Using PET-OMAD-S in UPET 0.3.1, the share of Sn replaced by Sr was adjusted from run to run to bring the volume per atom of SnTe (rock salt) to 35.99 Å³, within 0.30 Å³. The available settings are limited to 0, 25, 50, 75 and 100 %.

Run 1 is at 25 % and gives 32.50 Å³. The value is below the target. With only one point the direction is unclear, so 75 % is tried next, giving 34.81 Å³. Moving further in the same direction, to 100 %, gives 36.06 Å³. As this is close enough to the target of 35.99 Å³, no further runs were needed. An interpolation between the calculated points places exactly 35.99 Å³ at about 98.6 %.